# Finding the biaxial strain in the (11-20) plane that gives MoTe2 (P6_3/mmc) the volume per atom we want

To find the biaxial strain in the (11-20) plane at which the volume per atom of MoTe2 (P6_3/mmc) comes to 25.495 Å³ (within 0.060 Å³), I did a series of r2SCAN+rVV10 calculations with the unnamed code. Keep in mind that the calculations can only be done at -0.75, 0, +0.75 and +1.5 %.

I started at 0 %, which gave 25.680 Å³. With the current value too high, and given that stretching a crystal usually gives it more volume, the sensible next step was -0.75 %. It produced 25.368 Å³. Neither of the adjacent settings -0.75 % and 0 % gets within the tolerance, although 25.495 Å³ lies between what they give. The best of them is -0.75 %, with 25.368 Å³. By linear interpolation the target would be reached at about -0.44 %, which is not one of the available settings.